**The effective hole mass of crystals of space group Cmm2: locating a chosen value**

One at a time, 11 crystals of space group Cmm2 are calculated with PBEsol in Quantum ESPRESSO until one shows an effective hole mass of 0.33 mₑ, within 0.07 mₑ.

For each candidate, earlier calculations give the minimum direct gap shown in the table.

| candidate | minimum direct gap (eV) |
|---|---|
| Zn3CdTe2S2 | 0.6 |
| Sr2Ca2As2O | 1.2 |
| MgCd3Se2S2 | 1.1 |
| Si2GeSnO8 | 2.4 |
| HfSi2GeO8 | 2.6 |
| ZrSi2GeO8 | 2.4 |
| Zr2TiSiO8 | 2.2 |
| Ba2Ti3PbO9 | 2.3 |
| Hf2SiGeO8 | 2.8 |
| ZnCd3Se2S2 | 0.8 |
| Ca2MgZnI2N2 | 0.6 |

The choice is guided by earlier results for crystals of space group Cmm2: in these, a larger minimum direct gap mostly comes with a larger effective hole mass.

The first candidate is ZrSi2GeO8, and its effective hole mass comes out as 1.71 mₑ. Next, because the value is too high, comes ZnCd3Se2S2, whose minimum direct gap of 0.8 eV is smaller. Its result is 0.23 mₑ. On a straight line through the two latest results, the target lies near a minimum direct gap of 0.9 eV. Among the remaining candidates, MgCd3Se2S2 (1.1 eV) is closest and yields 0.33 mₑ. The crystal thus meets the target within the tolerance, and the search ended.